Question: which of 13 films that contain sulfur has an electron affinity of 2.3 eV, within 0.1 eV? The electron affinity is calculated for one candidate at a time with HSE06@PBE in GPAW 26.7.0. The crystal structures were relaxed beforehand with r2SCAN. Earlier calculations give the following band gap for the candidates.

```
candidate,crystal structure,film,band gap (eV)
Cs2S3(100),Cmc2_1,11.4 Å,2.5
Cd3SeS2(100),Imm2,10.4 Å,2.3
RbKS3(100),Cmc2_1,7.4 Å,2.7
MgHg2S3(11-20),P3m1,6.2 Å,2.3
Li3AlGa2Se3S3(010),Cm,5.5 Å,2.6
Li2SO4(100),P2_1/c,8.1 Å,7.6
Mg4Se3S(11-20),P-6m2,4.5 Å,3.5
ZnS(110),zinc blende,5.7 Å,3.6
Pb4TeSe2S(001),C2/m,21.3 Å,1.0
TlS(101),I4/mcm,10.2 Å,2.0
CdS(10-10),NiAs type,9.9 Å,1.4
KBiS2(11-20),R-3m,8.3 Å,2.7
CdZnS2(11-20),R3m,11.8 Å,2.8
```

Guide for the search: in films that contain sulfur, earlier results pair a larger band gap mostly with a smaller electron affinity.

Starting with KBiS2(11-20), the electron affinity comes out as 2.1 eV. A smaller band gap should raise the result. Candidate Cs2S3(100) (2.5 eV) gives 2.3 eV. This crystal meets the target within tolerance, found after two runs. End of search.